The biaxial strain in the (001) plane at which AlGa5N6 (Cm) reaches a desired in-plane stress

At which biaxial strain in the (001) plane does the in-plane stress of AlGa5N6 (Cm) reach -11.4 GPa, within 1.0 GPa? Calculations with PET-OMAD-S+D3(BJ) in UPET answer this. We can compute the crystal only at -3, -1.5, +1.5 and +3 %.

A first calculation at +3 % yields 9.5 GPa. So far the result is too high, and physics points the way: more stretching needs more tensile stress. The search therefore tries -1.5 % and obtains -5.4 GPa. A linear estimate places the target around -3.3 %. We take the nearest setting, -3 %, and obtain -11.4 GPa. That is within the tolerance, so the search stops here.

The following table collects each calculation from the text, in the sequence in which it ran.

\begin{tabular}{lr}
\hline
strain (\%) & in-plane stress (GPa) \\
\hline
3 & 9.5 \\
-1.5 & -5.4 \\
-3 & -11.4 \\
\hline
\end{tabular}